At which biaxial strain in the (100) plane does the mean nearest-neighbour distance of CeAu4Si2 (Cmmm) reach 2.5444 Å, within 0.0020 Å? Calculations with SevenNet-l3i5 in SevenNet are used to answer this question. Calculations are available only at the following settings: -3, -1.5, 0, +1.5 and +3 %.

The first run, at 0 %, gives 2.5729 Å. It is well established that stretching a crystal usually moves its atoms apart. As the current result was too high, the setting −1.5 % was the sensible next choice, and it returned 2.5585 Å.

A straight line through the previous two results meets the target at approximately −3.0 %. Running at the nearest available setting, −3 %, gives 2.5443 Å. The result falls within the tolerance, which concludes the search.